Calculations with PBEsol in VASP 6.6.1 were run to find the strain along [110] under uniaxial stress that brought the density of RhO2 (rutile) to 7.205 g/cm³ within 0.007 g/cm³. Runs were possible only at 0, +0.75, +1.5 and +2.25 %.

A first calculation at 0 % returned 7.299 g/cm³. Because stretching a crystal usually lowers its density, and because the value so far was too high, the search continued with +1.5 %. This run gave 7.228 g/cm³. The last two runs, joined by a straight line, indicated about +1.99 %. At +2.25 %, the closest available, the result was 7.192 g/cm³. Although 7.205 g/cm³ fell between the results for +1.5 % and +2.25 %, neither was within the tolerance, and these two settings were adjacent. The closest run was +2.25 %, which gave 7.192 g/cm³. By linear interpolation, the target corresponded to about +1.98 %.